For NiPdSi2 (P2_1), the pressure required for a lattice parameter a of 4.4073 Å within 0.0030 Å is located by successive PBEsol runs in the unnamed plane-wave code. Calculations are available only at the following settings: 0, 4, 8 and 12 GPa.

The first setting, 0 GPa, yields 4.4775 Å. It is known that pressure usually shortens the lattice parameters. As the value so far is too high, the search moves to 4 GPa, which gives 4.4531 Å.

The linear estimate is 11.5 GPa. The nearest setting, 12 GPa, is calculated next and gives 4.4085 Å. This agrees with the target within the tolerance. The search ends after three runs.